**Finding the pressure that gives WSiGe (I4mm) a chosen mean nearest-neighbour distance**

Using r2SCAN in the unnamed plane-wave code, we search for the pressure at which the mean nearest-neighbour distance of WSiGe (I4mm) comes to 2.605 Å, allowing a deviation of 0.001 Å. Our calculations admit no settings other than 0, 3, 6 and 12 GPa.

The first run, at 0 GPa, gives 2.620 Å.

The value so far is too high. Since pressure usually brings the atoms closer together, the next run moves to 6 GPa, which gives 2.605 Å.

This lies within the tolerance, and the search ends after two runs.